### Searching crystals that contain iridium for a target density of states near the Fermi level

Which of 13 crystals that contain iridium has a density of states near the Fermi level of 1.193 states/eV per atom, within 0.030 states/eV per atom? The density of states near the Fermi level is calculated with PBE in CP2K, one candidate at a time. The crystal structures had been relaxed with PBEsol before these calculations.

Each candidate's mean atomic mass is known beforehand and is shown in the following table.

| candidate | structure | mean atomic mass (u) |
|---|---|---|
| BaSrIrO4 | I4mm | 68.74 |
| Sr2Ir2O5 | P4/mmm | 71.07 |
| Fe3PdIr3 | R3 | 121.52 |
| Ga2Cd4AgIr | R3m | 111.15 |
| Ir3Ru4Re | P3m1 | 145.89 |
| NiIr2Ru | P3m1 | 136.05 |
| NiCu2Ir2Ru3 | C222 | 109.18 |
| Mn3Ir | P6_3/mmc | 89.26 |
| ZrNb2IrSi4 | Pm | 72.70 |
| IrWO4 | Cmmm | 73.34 |
| NiIrRuSi6 | Imm2 | 57.83 |
| NbCoNiIr | Pmmm | 100.69 |
| TiIrO4 | Cmmm | 50.68 |

For crystals that contain iridium, earlier results indicate that the mean atomic mass and the density of states near the Fermi level tend to rise together: a higher mean atomic mass mostly means a higher density of states near the Fermi level. The choice of candidates follows this.

1. The first candidate is IrWO4, and its density of states near the Fermi level comes out as 0.269 states/eV per atom.
2. This is below the target, and NiIr2Ru is chosen next for its higher mean atomic mass of 136.05 u. It yields 1.175 states/eV per atom.

With this, the search has found the crystal it was looking for after two runs.